Our question concerns LaNiBP (P4/nmm): what thickness of a film with (100) faces brings its surface energy to 0.99 J/m², give or take 0.01 J/m²? To find out, we run MACE-MPA-0 calculations in MACE. The calculations in this exercise can only be run at the following settings: 6, 8.1, 10.1 and 12.1 Å.

As a starting point we take 10.1 Å, and the result is 1.01 J/m².

That is above the target, but one point is not enough to know in which direction to move. A second run at 12.1 Å gives 0.99 J/m².

This meets the target of 0.99 J/m² within the tolerance, and the search is complete.